### Picking one of the crystals of space group P-6m2 that contain carbon by its c-axis Drude plasma energy

The question was which of 9 crystals of space group P-6m2 that contain carbon had a c-axis Drude plasma energy of 7.0 eV, within 0.2 eV. We calculated the c-axis Drude plasma energy one candidate at a time, with PBEsol in VASP 6.6.1.

Earlier calculations gave the volume per atom of each candidate. The table lists them.

```
candidate,volume per atom (Å³)
TiTa2CN2,10.54
TaNb2CN2,10.84
TiMo2CN2,9.83
NbW2CN2,10.32
TaMo2CN2,10.24
AlMoC2,11.38
NbMo2CN2,10.22
TaVCN,11.42
TiW2CN2,9.95
```

The choice followed earlier results for crystals of space group P-6m2 that contain carbon. In these, the c-axis Drude plasma energy was mostly higher where the volume per atom was larger.

TaMo2CN2 was calculated first. The c-axis Drude plasma energy was 4.4 eV.

The result was below the target. We chose TiTa2CN2, whose volume per atom was larger at 10.54 Å³. It gave 3.1 eV.

TiTa2CN2 moved the result away from the target, contrary to the rule. Other things besides volume per atom mattered. The search went on. Because the last result is too low, the search moves to a crystal with a larger volume per atom, namely TaVCN (11.42 Å³). The result is 7.3 eV.

A linear estimate placed the target at a volume per atom of about 11.36 Å³. Among the remaining crystals, AlMoC2 was closest at 11.38 Å³. It came out at 7.0 eV.

This was the crystal we were looking for. The search stopped.